Exercise: at which biaxial strain in the (001) plane does the mean nearest-neighbour distance of BN (zinc blende) reach 1.5706 Å, within 0.0010 Å? We answer this with PBE calculations in VASP. Consider only -2.4, -1.6, -0.8 and 0 %, since runs at any other setting are not possible here.

The run at -1.6 % returns 1.5569 Å.

With the value too low, the next setting is chosen on the side indicated by the fact that stretching a crystal usually moves its atoms apart. This is -0.8 %, and the result is 1.5634 Å.

The line through the two most recent results meets the target at roughly +0.09 %. Rounded to an available setting, this is 0 %, giving 1.5699 Å.

The tolerance is satisfied, and the search is complete.